We look for the biaxial strain in the (010) plane that brings the volume per atom of GeSn3O8 (Pmmm) to 11.424 Å³, with a tolerance of 0.020 Å³. The calculations use r2SCAN as implemented in VASP. Runs can be carried out at -1, -0.5, 0, +0.5 and +1 % but not in between or beyond these settings.

At -0.5 %, the starting point, the result is 11.383 Å³. It is well established that stretching a crystal usually gives it more volume. With the current value too low, the sensible next choice is 0 %, and it yields 11.473 Å³. Settings -0.5 % and 0 % are neighbours, and the target of 11.424 Å³ lies between their results. Both are outside the tolerance, so the search ends here without success. Of the two, -0.5 % is closer, at 11.383 Å³. Joining the two results with a straight line suggests the target would be reached at about -0.27 %.